## How the biaxial strain in the (0001) plane controls the mean nearest-neighbour distance of K2SnBiAsS6 (P3)

The question is this. At which biaxial strain in the (0001) plane does the mean nearest-neighbour distance of K2SnBiAsS6 (P3) reach 2.6008 Å, within 0.0009 Å? Calculations with PET-OMat-S in UPET will answer it. Only the settings 0, +1, +2 and +3 % can be computed. Values between them are not available.

The first setting is +3 %. It gives 2.6140 Å. The current value is too high. We recall that stretching a crystal usually moves its atoms apart. This points to +2 % as the next setting, and the calculation gives 2.6080 Å. A straight line through the two latest results suggests about +0.8 %. Since +1 % is the nearest setting, we run there. It gives 2.6028 Å. The direction was correct, yet the target was not reached. We continue to 0 %. The result is 2.5984 Å. The target of 2.6008 Å falls between the results of 0 % and +1 %, which are adjacent settings. Both miss the tolerance. We therefore report +1 % as the closest, with 2.6028 Å. A linear estimate gives about +0.5 % for the target.